### Looking through crystals that contain tin to match a required effective electron mass

The task was to find which of 8 crystals that contain tin had an effective electron mass of 0.12 mₑ, within 0.01 mₑ. The effective electron mass was calculated with WC in PySCF 2.15.1 for one candidate at a time. The crystal structures used here had been relaxed beforehand with PBE.

The table below lists the band gap of each candidate, taken from earlier calculations.

```json
[
  {"candidate": "TiSnPb2O6 (Pm)", "band gap (eV)": 1.7},
  {"candidate": "TiSnPb2O6 (Fm-3m)", "band gap (eV)": 2.4},
  {"candidate": "SiSnC2 (P6_3mc)", "band gap (eV)": 1.1},
  {"candidate": "SnPbO3 (cubic perovskite)", "band gap (eV)": 0.8},
  {"candidate": "SnSiO4 (F-43m)", "band gap (eV)": 2.7},
  {"candidate": "CsSnBr3 (cubic perovskite)", "band gap (eV)": 0.6},
  {"candidate": "BaSrTiSnO6 (F-43m)", "band gap (eV)": 2.8},
  {"candidate": "Ba2TiSnO6 (Fm-3m)", "band gap (eV)": 2.6}
]
```

The choice was guided by earlier results for crystals that contain tin, in which a larger band gap was mostly found together with a larger effective electron mass.

1. I started with Ba2TiSnO6, which gave 0.45 mₑ.
2. To bring the value down, a candidate with a smaller band gap was needed. The choice was CsSnBr3, at 0.6 eV, and its result was 0.12 mₑ.

This met the target: CsSnBr3 gave 0.12 mₑ, and two runs had been needed in total.